Target volume per atom across crystals of space group Cmc2_1

Among 10 crystals of space group Cmc2_1, one with a volume per atom of 16.00 Å³, within 0.50 Å³, is sought. Each candidate gets a separate PBE+U calculation in VASP 6.6.1. For guidance, the mean atomic mass of each candidate is given here.

```
candidate,mean atomic mass (u)
CaSmCrO4,44
Gd2Ir3Pb5,193
La2TiCrO7,45
BaCaCr4O8,37
Gd3AlO6,59
Na6NiO4,24
Mn2GeO5,33
Nb2Mn2PbO9,46
Na3Gd3ZnSb4,99
SrCrCo4O7,37
```

In earlier results for crystals of space group Cmc2_1, those with a higher mean atomic mass mostly have a larger volume per atom. The choice of candidate follows this trend.

For CaSmCrO4, the first candidate, the volume per atom comes out as 12.75 Å³.

Since the result lies below the target, Gd3AlO6 comes next, with a higher mean atomic mass of 59 u. Its value is 14.00 Å³.

By a linear estimate from the last two results, the target lies near a mean atomic mass of 83 u. The closest candidate left is Na3Gd3ZnSb4 (99 u), which yields 28.59 Å³.

After three runs, the search stops without a result. The results and the search rule place the wanted mean atomic mass between 59 u and 99 u. None of the untried candidates lies in this interval. The nearest value came from Gd3AlO6: 14.00 Å³.